## Searching among crystals of space group R3m for a crystal with a chosen elastic constant C11

Target for this search: an elastic constant C11 of 353 GPa, within 10 GPa, among 12 crystals of space group R3m. Candidates are calculated in turn with PET-MAD-S 1.6 in UPET.

Earlier calculations already provide volume per atom for all candidates, summarised in this table.

```
candidate  volume per atom (Å³)
In5Sb3PN                  28.80
CaScGaN2                  14.05
ZnPbSeS                   28.30
Ti2V2WC5                   9.75
Zr4HfCN4                  12.27
Ga4P3N                    17.91
In4Au3P7                  23.52
B5As2P2N                  11.36
TiWPC                     12.69
Al4SiC2                   13.69
GeSnPb2                   35.44
TiAlN2                    11.28
```

Guiding the choice is a rule from earlier results for crystals of space group R3m: as volume per atom rises, elastic constant C11 mostly falls. The search begins with Zr4HfCN4, which gives 391 GPa. Since the result is too high, CaScGaN2 is chosen next for its larger volume per atom of 14.05 Å³, and it gives 239 GPa. Next, TiWPC is chosen, since its volume per atom of 12.69 Å³ lies nearest to the 12.71 Å³ given by a straight line through the last two results. It gives 351 GPa. Here the result is within the tolerance around the target 353 GPa, so this is the crystal sought.